At what strain along [0001] under uniaxial stress does the transverse strain of InAlN2 (P3m1) reach 0.415 %, to within 0.040 %? This is answered with a series of PBEsol calculations in Quantum ESPRESSO. The workflow supports runs at the following settings only: -1.5, -0.75, +0.75 and +1.5 %.

The search begins with a run at +0.75 %. The result is -0.189 %. Because a crystal that is stretched in one direction usually shrinks across it and the current value is too low, the workflow selects -1.5 % as the next setting. It returns 0.408 %. As this falls within the tolerance, the search is complete after two runs.